## Finding the biaxial strain in the (010) plane that gives GeSnN2 (Ima2) a chosen in-plane stress

This example asks at which biaxial strain in the (010) plane the in-plane stress of GeSnN2 (Ima2) equals 6.06 GPa, to within 0.70 GPa. We answer it by calculations in GPAW 26.7.0 with PBE. Calculations are available only at the following settings: -3, -1.5, +1.5 and +3 %.

The first run, at +1.5 %, gives 3.29 GPa. The value so far is too low. Since more stretching needs more tensile stress, the next setting should lie on the side this indicates, so we try +3 %. It gives 6.24 GPa. With this, the target of 6.06 GPa is met within the tolerance, and the search is complete.